HfTeS (single layer) and the share of Te replaced by Se needed for a target ionisation energy

To find where the ionisation energy of HfTeS (single layer) comes to 5.2 eV, within 0.1 eV, we vary the share of Te replaced by Se and calculate each setting with rev-vdW-DF2 in VASP 6.6.1. The atomic positions and cell shapes are relaxed beforehand with r2SCAN. Only the settings 0, 25, 50, 75 and 100 % are available for calculation.

We start at 0 % and obtain 5.0 eV. No setting lies past the first one, and that first run gives a value that is too low. The search therefore turns to the remaining side and tries 25 %, which produces 5.2 eV. That meets the target of 5.2 eV within the tolerance, so no further runs are needed.